Calculations with PBE+D3(BJ) in GPAW 26.7.0 were performed for one candidate at a time, in order to identify among 9 crystals of space group Pmc2_1 one whose band gap is 3.460 eV, within 0.100 eV.

Earlier calculations have provided the volume per atom for each candidate. These values are given below.

<table>
<tr><th>candidate</th><th>volume per atom (Å³)</th></tr>
<tr><td>Sn2SeS3</td><td>23.3</td></tr>
<tr><td>Mo2SeS3</td><td>17.9</td></tr>
<tr><td>W2TeS3</td><td>19.2</td></tr>
<tr><td>LiHO</td><td>7.7</td></tr>
<tr><td>WMoTeSe3</td><td>20.9</td></tr>
<tr><td>Sb2SeSI2</td><td>29.8</td></tr>
<tr><td>LiHS</td><td>14.9</td></tr>
<tr><td>SeO2</td><td>14.7</td></tr>
<tr><td>W2SeS3</td><td>18.0</td></tr>
</table>

Among crystals of space group Pmc2_1, a larger volume per atom has been found in earlier results to go mostly with a smaller band gap, and the choice of candidates was guided accordingly.

For WMoTeSe3, the first candidate, the calculation gave 0.725 eV.

As the value fell short of the target, LiHO, whose volume per atom is smaller at 7.7 Å³, was calculated next and gave 4.656 eV.

Too high a result led to the choice of a crystal with a larger volume per atom, namely SeO2 (14.7 Å³), which yielded 3.480 eV.

This crystal was therefore identified as the one sought, after three runs.